Target: an effective electron mass of 0.331 mₑ, tolerance 0.020 mₑ, among 12 crystals that contain caesium. The calculations use GLLB-SC in GPAW 26.7.0 and treat one candidate at a time. The crystal structures come from an earlier relaxation with r2SCAN.

The table lists the band gap of every candidate, taken from earlier calculations.

\begin{tabular}{lr}
\hline
candidate & band gap (eV) \\
\hline
Cs2KInI6 (Fm-3m) & 2.71 \\
CsPbI2Br (P4/mmm) & 2.49 \\
CsPbIBr2 (P4/mmm) & 2.58 \\
CsCu2Cl3 (Cmcm) & 4.63 \\
CsF (rock salt) & 10.49 \\
CsTlBr3 (Fm-3m) & 0.81 \\
Cs2InAgF6 (Fm-3m) & 5.11 \\
CsTlCl3 (Fm-3m) & 1.72 \\
CsTlF3 (Fm-3m) & 3.48 \\
Cs2GeF6 (Fm-3m) & 11.09 \\
CsKSnH6O6 (R3) & 6.87 \\
Cs2SnCl6 (Fm-3m) & 5.09 \\
\hline
\end{tabular}

The choice follows a trend seen in earlier results for crystals that contain caesium. Those with a larger band gap mostly have a larger effective electron mass.

The search begins with Cs2KInI6, whose effective electron mass is 0.412 mₑ. The result exceeds the target. We move to a smaller band gap and pick CsTlCl3 (1.72 eV), which gives 0.336 mₑ. That is within the tolerance, so this crystal is the one sought. The search stops here.